**A search over biaxial strain in the (001) plane for a chosen mean nearest-neighbour distance of Zn2SeS (P-4m2)**

To find the biaxial strain in the (001) plane at which Zn2SeS (P-4m2) had a mean nearest-neighbour distance of 2.3733 Å, within 0.0010 Å, a series of PBEsol calculations was run in VASP 6.6.1. The calculations were restricted to the settings -1, 0, +1 and +2 %, and no other values were accessible.

At 0 %, the first run gave 2.3600 Å.

At this stage the result was too low. It is known that stretching a crystal usually moves its atoms apart, so the search moved to +2 %. There the value was 2.3739 Å.

That value was close enough to 2.3733 Å, and no further runs were made. In total the search took two runs.